## A target refractive index among crystals that contain germanium

The question here is which of 13 crystals that contain germanium has a refractive index of 2.8, within 0.1. The refractive index is calculated with r2SCAN+D3(BJ) in the unnamed code, one candidate at a time. We already have the minimum direct gap of every candidate from earlier calculations. These values are:

```
candidate          minimum direct gap (eV)
GeO2 (P6_222)                          4.1
GeSe2 (I-42d)                          2.2
La2MgGeO6 (R-3)                        5.0
Ba2GeO4 (I4/mmm)                       3.7
GeC (P3m1)                             3.6
GeSiC2 (P-6m2)                         1.9
ThGeO4 (I4_1/amd)                      4.9
Ca2SiGeN4 (I-4)                        4.4
HfGeO4 (P6_3mc)                        5.2
In2Ge2O7 (C2/m)                        2.8
Mg2SiGeN4 (I-4)                        4.2
Si3GeO8 (C2/m)                         5.0
GeO2 (Pbcn)                            2.9
```

Earlier results for crystals that contain germanium show that those with a larger minimum direct gap mostly have a lower refractive index. This guides the choice of the next candidate.

Starting with Ca2SiGeN4, we obtain 2.2. Since the value falls short of the target, In2Ge2O7 was taken next because of its smaller minimum direct gap of 2.8 eV. The result is 1.9. With In2Ge2O7 the value moved the wrong way, despite its minimum direct gap. Other factors matter too, and the search goes on. Since the value falls short of the target, GeSiC2 was taken next because of its smaller minimum direct gap of 1.9 eV. The result is 2.8. This crystal is the one the search was for. It took three runs to find it.